The task is to find a crystal with a Debye temperature of 791 K, within 20 K, among 12 crystals of space group Pm-3m. The Debye temperature of each candidate is computed separately with PBEsol in GPAW. The table lists the volume per atom of every candidate, taken from earlier calculations.

```
candidate  volume per atom (Å³)
Sc3AlC                    17.84
Sc3TlC                    18.18
Mg4SeO3                   12.57
Zr3TaC4                   12.17
Sc3InC                    18.21
Sc3GaC                    17.44
SrPb3F8                   16.76
Ba3GeS4                   29.49
YB6                        9.67
Y3PbC                     22.86
Cs3AgCl4                  36.24
Mg3ZnO4                    9.47
```

Earlier results for crystals of space group Pm-3m show that those with a larger volume per atom mostly have a lower Debye temperature. This guides the choice of the next candidate.

The first run concerns Ba3GeS4 and gives 262 K. The result is below target, so a smaller volume per atom is called for. Mg3ZnO4 has 9.47 Å³ and comes out at 781 K. The result meets the target of 791 K, so this is the crystal that was looked for.